Calculations with PBEsol in Quantum ESPRESSO are used to track down the pressure at which the lattice parameter c of Ti2SnPbO6 (P4/mmm) comes to 7.7503 Å, allowing a margin of 0.0070 Å. Runs are available at 0, 3, 6 and 9 GPa and at no other settings.

The search begins at 0 GPa, where the result is 7.8131 Å. So far the result is too high. Physics offers a guide here: pressure usually shortens the lattice parameters. Following that hint, the next run uses 6 GPa and yields 7.7374 Å. The runs at 0 GPa and 6 GPa fall on either side of the target, so the next one goes to 3 GPa, between them, giving 7.7741 Å. No available setting delivers the target of 7.7503 Å within the tolerance. It lies between the results of the neighbouring settings 3 GPa and 6 GPa, of which 6 GPa is closer at 7.7374 Å. Drawing a straight line between those two results suggests the target would be met at around 4.9 GPa.

Gathered in one place, the runs look like this, listed from first to last.

| pressure (GPa) | c (Å) |
|---|---|
| 0 | 7.8131 |
| 6 | 7.7374 |
| 3 | 7.7741 |